**Finding a crystal with a chosen mean nearest-neighbour distance among crystals of space group Cmmm**

Among 12 crystals of space group Cmmm, we want one whose mean nearest-neighbour distance comes to 2.427 Å, within 0.020 Å. The calculations use PBEsol in VASP, one candidate at a time.

Here is the mean atomic mass of each candidate, which is already known:

```
candidate	mean atomic mass (u)
NiAg	83.28
Zr2HfNbN4	63.73
Ti8CN3	36.41
Al3Pd5	76.63
Zr3Nb2WN6	60.61
InFe2	75.50
VInO4	38.29
SrCaZr2O6	40.61
NbVTe4	109.04
Co2NiCu	60.03
EuAg3Au2	144.92
SrCaPd4P4	67.73
```

Earlier results tell us something useful about crystals of space group Cmmm: when the mean atomic mass is higher, the mean nearest-neighbour distance is mostly larger as well. This guides which candidate we pick. We begin with Al3Pd5, and the result is 2.583 Å. To bring the value down, we go to a crystal with a lower mean atomic mass: Co2NiCu, at 60.03 u. This gives 2.427 Å. This crystal matches the target of 2.427 Å, so we are done after two runs.